**Which of the films with (11-20) faces has the wanted ionisation energy**

Goal: among 10 films with (11-20) faces, one with an ionisation energy of 5.234 eV, within 0.090 eV. The ionisation energy is calculated per candidate with HSE06@PBE in GPAW. Before the calculations, each structure was relaxed using PBE. Earlier calculations give the band gap for every candidate. These values are collected in the following table.

| candidate | crystal structure | film | band gap (eV) |
|---|---|---|---|
| BeTe(11-20) | wurtzite | 4.0 Å | 3.7 |
| CsRbH2(11-20) | R-3m | 11.0 Å | 3.0 |
| Al2GaSb2As(11-20) | P3m1 | 6.4 Å | 0.7 |
| InBSbP(11-20) | P3m1 | 7.9 Å | 1.3 |
| MgCd2Te3(11-20) | P3m1 | 7.0 Å | 2.4 |
| SrMg2Bi2(11-20) | P-3m1 | 4.8 Å | 1.8 |
| GaAlAs2(11-20) | P3m1 | 10.1 Å | 1.9 |
| MgZn3O4(11-20) | P3m1 | 4.9 Å | 3.6 |
| ZnS(11-20) | P6_3mc | 7.7 Å | 3.7 |
| InAlN2(11-20) | R3m | 5.0 Å | 1.4 |

Earlier results for films with (11-20) faces show that those with a larger band gap mostly have a higher ionisation energy. This guides the choice of the next candidate.

The first candidate is InAlN2(11-20). Its ionisation energy comes out as 5.753 eV. We need a lower value and therefore a smaller band gap. The next candidate, Al2GaSb2As(11-20) (0.7 eV), yields 5.277 eV. The search ends with this crystal, which meets the target after two runs.